Target ionisation energy among films that contain gallium

Among 9 films that contain gallium, the workflow seeks one with an ionisation energy within 0.030 eV of 5.314 eV, calculating the ionisation energy with HSE06 in VASP for one candidate at a time. Before these calculations, each structure was relaxed with PBEsol.

The table lists the band gap for each candidate, taken from earlier calculations.

```
candidate	crystal structure	film	band gap (eV)
GaCuTeS(11-20)	R3m	4.0 Å	2.59
VGaS4(110)	Cmcm	16.9 Å	1.50
AlGa2Sb2As(010)	Imm2	8.5 Å	1.30
Al2Ga2InP5(100)	I-4m2	7.8 Å	1.80
GaInAs2(11-20)	R3m	6.2 Å	0.85
AlGaInAs3(11-20)	P3m1	6.2 Å	0.90
GaAs(11-20)	wurtzite	8.0 Å	2.06
AlGa2As3(11-20)	P3m1	4.0 Å	2.36
GaInSbP(11-20)	P3m1	8.4 Å	1.72
```

For films that contain gallium, the ionisation energy is mostly higher where the band gap is larger, according to earlier results. The next candidate is chosen on this basis.

GaCuTeS(11-20) comes first and gives 5.944 eV.

Since the value is too high, the next candidate is AlGa2Sb2As(010), whose band gap is smaller (1.30 eV). Result: 5.079 eV.

From a straight line through the last two runs, the target lies near a band gap of 1.65 eV. GaInSbP(11-20) (1.72 eV) is nearest among the rest and gives 5.336 eV.

The search stops here, since this crystal matches 5.314 eV.